### Tuning the density of SnS (Cmcm) by biaxial strain in the (010) plane

For SnS (Cmcm), we look for the biaxial strain in the (010) plane that gives a density of 4.889 g/cm³, accepting a deviation of 0.010 g/cm³. The runs are done with MACE at the MACE-MPA-0 level. In this protocol, the allowed settings are fixed to -2, -1, 0, +1 and +2 %. Intermediate settings cannot be run.

We begin with +2 %, which yields 4.773 g/cm³. Known from physics: stretching a crystal usually lowers its density. With the current value too low, the search moves to 0 % and obtains 4.893 g/cm³. Since this value is within the tolerance, we stop here, after two runs. For reference, interpolation between the runs gives about +0.07 % for exactly 4.889 g/cm³.